**Searching crystals that contain germanium for a specified shear modulus**

Among 8 crystals that contain germanium, one with a shear modulus of 38.00 GPa to within 0.90 GPa is sought. Candidates are calculated one after another, using PET-OMAD-S in UPET. The candidates and their mean nearest-neighbour distance, known from earlier calculations, are as follows.

```
candidate    structure  mean nearest-neighbour distance (Å)
Pd8Ge4Sn3Pb         Cm                               2.5659
GeSnTe2         P4/mmm                               3.0474
Ge5Sn2Pb3          R3m                               2.6848
TaPt6SiGe          P-6                               2.5251
Nb3V3GaGe           R3                               2.5180
CaAgGe           P-62m                               2.8078
GeSn          wurtzite                               2.6423
Si10GeSn4C          Pm                               2.3102
```

Within crystals that contain germanium, earlier results associate a larger mean nearest-neighbour distance mostly with a lower shear modulus, which guides the choice.

The first calculation, for GeSn, gives 24.30 GPa. With the value too low, the next choice is Si10GeSn4C, whose mean nearest-neighbour distance of 2.3102 Å is smaller. The calculation gives 37.16 GPa. The result agrees with the target of 38.00 GPa within the tolerance, and this crystal is therefore the one that was sought.